We search among 12 crystals of space group Pn-3m for one whose volume per atom equals 30.69 Å³ to within 1.00 Å³. Each candidate is calculated in turn, using PBE in VASP. Each candidate's mean atomic mass, known beforehand, appears in the table that follows.

```
candidate	mean atomic mass (u)
PtF2	77.7
Sb2Se	107.5
Cd2Se3	92.3
NbC2	39.0
Sn2C	83.1
In3Sb2	117.6
Au2Sb	171.9
GaC2	31.2
SbBr2	93.9
Ca2Hf	86.2
Al3As2	46.2
Si2Se	45.0
```

Earlier results for crystals of space group Pn-3m show that those with a higher mean atomic mass mostly have a larger volume per atom as well. This trend guides the choice of which candidate to try next.

We start with In3Sb2, for which the calculation gives 36.05 Å³.

Since the value lies above the target, we turn to a crystal with a lower mean atomic mass, namely SbBr2 with 93.9 u, and obtain 44.77 Å³.

Contrary to the rule of thumb, SbBr2 takes us further from the target. The mean atomic mass evidently does not decide everything, and we carry on. Because the last value is too high, the next candidate should have a lower mean atomic mass. Si2Se, at 45.0 u, is chosen and yields 30.25 Å³.

The target is met by Si2Se, at 30.25 Å³. This took three runs.